### Finding the share of W replaced by Mo that gives HfWN2 (P-6m2) the wanted density of states near the Fermi level

I need the share of W replaced by Mo at which HfWN2 (P-6m2) has a density of states near the Fermi level of 0.47 states/eV per atom, with a tolerance of 0.01 states/eV per atom. To find it I ran vdW-DF-C09 calculations in SIESTA at several settings. Before these calculations, all structures had been relaxed with r2SCAN. For this check, calculations are possible at 0, 33.3, 66.7 and 100 % only, and I cannot add intermediate settings.

A first calculation at 33.3 % yields 0.38 states/eV per atom. This is below the target, but one run alone does not show the trend. The second run, at 100 %, gives 0.55 states/eV per atom. The straight line through the last two results meets the target at about 69 %. At 66.7 %, the closest setting, the result is 0.47 states/eV per atom. That is within tolerance, so I stopped there.